Goal: a transverse strain of -0.3 % for Sc2AlGaO6 (P-6m2), within 0.1 %, by adjusting the strain along [0001] under uniaxial stress. Calculations: SevenNet-l3i5, SevenNet 0.13.0. Runs are possible at -1.6, -0.8, +0.8 and +1.6 % and at no other settings.

Starting at +1.6 %, I get -0.5 %. The result so far is too low. Since a crystal that is stretched in one direction usually shrinks across it, I moved to -0.8 %, which gives 0.3 %. By a straight line through the two latest results the target lies at about +1.00 %. At +0.8 %, the closest available, I get -0.2 %. The target of -0.3 % is met within the tolerance, and the search stops.

Below is the full list of runs, in the same order as I carried them out.

| strain (%) | transverse strain (%) |
|---|---|
| 1.6 | -0.5 |
| -0.8 | 0.3 |
| 0.8 | -0.2 |